### Target electron affinity search in films that contain sulfur

Goal: among 11 films that contain sulfur, find one with an electron affinity of 4.231 eV within 0.070 eV. Each candidate is calculated in turn with LDA using CP2K 2026.2. Geometries come from an earlier relaxation with r2SCAN. Earlier calculations give the band gap of each candidate:

```
candidate         crystal structure    film  band gap (eV)
LaCuSO(100)                  P4/nmm   3.9 Å            1.3
ZnAsS(010)                     Pnma   3.7 Å            0.9
CdAg2SiS4(100)                I-42m  13.8 Å            0.7
In3BiS6(010)                 P2_1/m   7.7 Å            1.1
ZnS(11-20)                      R3m   7.6 Å            2.5
Cd5Se4S(100)                   Immm   3.9 Å            1.4
Cd5Te4S(11-20)                  R3m   6.8 Å            1.5
Pb5Se2S3(11-20)                R-3m   8.5 Å            1.1
ScTlS2(11-20)              P6_3/mmc   9.3 Å            1.3
Ga4CdAs4S(11-20)                R3m   4.0 Å            1.7
La2SO2(10-11)                 P-3m1   6.2 Å            3.0
```

The choice is guided by earlier results for films that contain sulfur: where the band gap is larger, the electron affinity is mostly smaller.

With CdAg2SiS4(100) as the starting point, the result is 5.434 eV. Since the result exceeds the target, Cd5Te4S(11-20) follows, with a larger band gap of 1.5 eV, and yields 4.083 eV. Linear estimate: a band gap near 1.4 eV. The closest remaining candidate is Cd5Se4S(100) at 1.4 eV, which yields 4.289 eV. This is the crystal that was looked for. It meets 4.231 eV, and the search needed three runs.